Which of 15 crystals of space group P3_121 has a volume per atom of 53.0 Å³, within 2.0 Å³? The volume per atom is calculated for one candidate at a time, with PBEsol in VASP.

For every candidate, the mean atomic mass is known in advance and given below.

```
candidate  mean atomic mass (u)
SiO2                      20.03
Mg                        24.30
I                        126.90
Sc                        44.96
S                         32.06
Cu                        63.55
Sr                        87.62
Ca                        40.08
Cs                       132.91
HgTe                     164.09
Li                         6.94
Cl                        35.45
Be                         9.01
B                         10.81
W                        183.84
```

Earlier results indicate that, for crystals of space group P3_121, the volume per atom is mostly larger where the mean atomic mass is higher. The choice of candidates follows this pattern.

1. The search begins with Li. Its volume per atom is 18.7 Å³.
2. To bring the value up, the search moves to a higher mean atomic mass. With 87.62 u, Sr is chosen, and it gives 51.9 Å³.

This crystal is the one that was looked for, and the search ends here.